# Target band gap of HfSnPb2O6 (P4/mmm): search over pressure

Sought: the pressure at which HfSnPb2O6 (P4/mmm) has a band gap of 3.059 eV, within 0.004 eV. Calculated with r2SCAN in VASP 6.6.1. No settings other than 0, 5, 10, 15 and 20 GPa are available for runs.

First run at 0 GPa: 2.968 eV. Because the first run, at the end of the range, already came out too low, the search moves to the remaining side and continues with 5 GPa: 3.042 eV. The step moved toward the target but fell short. At 10 GPa the result is 3.059 eV. The result is within the tolerance, and the search stops.

All runs described above are listed below in the order in which they were made.

```
pressure (GPa)  band gap (eV)
0                       2.968
5                       3.042
10                      3.059
```